Take K2Te (antifluorite). Which share of K replaced by Na gives it an electronic permittivity of 4.336, to within 0.040? We'll find out by running PBE in Quantum ESPRESSO 7.5. Runs are possible at 0, 25, 50, 75 and 100 %. That's the full list.

Let's begin at 75 %. We get 4.135. The value is too low. To see which way it moves, we need a second run. At 25 % it's 3.694. The straight line through the last two results reaches the target near 98 %. So next is 100 %, the closest we have. That gives 4.325. That is inside the tolerance. We end the search after three runs.